# Finding the biaxial strain in the (0001) plane at which Hf5CN4 (R-3m) reaches a target mean nearest-neighbour distance

Calculations with LDA in VASP are used to find the biaxial strain in the (0001) plane at which the mean nearest-neighbour distance of Hf5CN4 (R-3m) equals 2.2424 Å within 0.0010 Å. Runs are restricted to -1.5, -0.75, 0, +0.75 and +1.5 %, and the search is confined to these settings.

The first run, at 0 %, gives 2.2359 Å. It is known that stretching a crystal usually moves its atoms apart. Because the current value is too low, the next run used +1.5 % and obtained 2.2496 Å.

By a straight line through the last two runs, the target lies at about +0.71 %. Taking the nearest setting, +0.75 %, the result is 2.2426 Å. This is within the tolerance. The search is complete after three runs.